Search among crystals that contain indium for a given Young's modulus

Which of 10 crystals that contain indium has a Young's modulus of 69.06 GPa, within 0.90 GPa? The Young's modulus is calculated with GFN1-xTB in tblite 0.8.0, one candidate at a time. Each candidate's mean nearest-neighbour distance, as found in earlier calculations, appears in the table below.

| candidate | mean nearest-neighbour distance (Å) |
|---|---|
| Al5InAs4P2 (Pmm2) | 2.409 |
| Al4Ga3InAs2P6 (Cm) | 2.404 |
| Al5In2P7 (I-4m2) | 2.428 |
| In8As5P3 (Amm2) | 2.597 |
| GaInP2 (R3m) | 2.452 |
| AlIn3P4 (P-4m2) | 2.509 |
| In6AsP5 (C222) | 2.588 |
| Ga3In3As2P4 (Cm) | 2.452 |
| Al2Ga5InSb2P6 (Fmm2) | 2.451 |
| Al4InP5 (R3m) | 2.414 |

Earlier results for crystals that contain indium show that those with a larger mean nearest-neighbour distance mostly have a lower Young's modulus. This guides the choice among the candidates.

The first candidate is Al4Ga3InAs2P6, with a Young's modulus of 85.25 GPa. To lower the result, a crystal with a larger mean nearest-neighbour distance is taken: AlIn3P4 (2.509 Å). Its result is 69.26 GPa. This is the crystal that was looked for, and the search stops here.